Search among 8 films with (11-20) faces for an ionisation energy of 5.151 eV, tolerance 0.030 eV. Method: r2SCAN in the unnamed code, one candidate per run. All geometries come from a prior relaxation with PBE. Earlier calculations give the band gap of each candidate:

```
candidate          crystal structure             film  band gap (eV)
AlBAs2(11-20)                    R3m            9.3 Å          0.683
In5As4N(11-20)                   R3m            8.5 Å          0.795
MgZn3Se2S2(11-20)               P3m1            8.0 Å          2.842
GeSn(11-20)                     R-3m  8.8 Å, H-capped          0.462
NbSiC2(11-20)                   P3m1            4.8 Å          0.440
In2AsP(11-20)                    R3m            4.3 Å          2.000
MgZn3O4(11-20)                  R-3m            7.6 Å          0.595
Ga2CO(11-20)                    P3m1            6.7 Å          0.168
```

In earlier results for films with (11-20) faces, band gap and ionisation energy mostly rise together. A larger band gap points to a higher ionisation energy. The next candidate is picked on that basis. We start with GeSn(11-20). Result: 4.653 eV. The result is below target. We move to a larger band gap and pick In5As4N(11-20) (0.795 eV). Result: 5.266 eV. A linear estimate puts the target at about 0.733 eV in band gap. The nearest candidate left is AlBAs2(11-20), with 0.683 eV. Result: 5.154 eV. This is the crystal that was looked for. The search ends after three runs.